Adjustment of biaxial strain in the (001) plane to reach a set mean nearest-neighbour distance for HfTiO4 (C2/m)

The aim was to find the biaxial strain in the (001) plane at which the mean nearest-neighbour distance of HfTiO4 (C2/m) reached 1.9541 Å, within 0.0005 Å. This was determined by calculations with PET-OMAD-S in UPET. The available settings were limited to -1.6, -0.8, 0, +0.8 and +1.6 %, and no runs were made at other values.

The first run, at 0 %, gave 1.9585 Å. The value so far was too high. Since stretching a crystal usually moves its atoms apart, the next run used -0.8 %, which gave 1.9565 Å. From the last two runs, a linear estimate placed the target at roughly -1.76 %. The nearest setting available was -1.6 %, which gave 1.9544 Å. The target of 1.9541 Å was thereby met within the tolerance, and the search ended after three runs.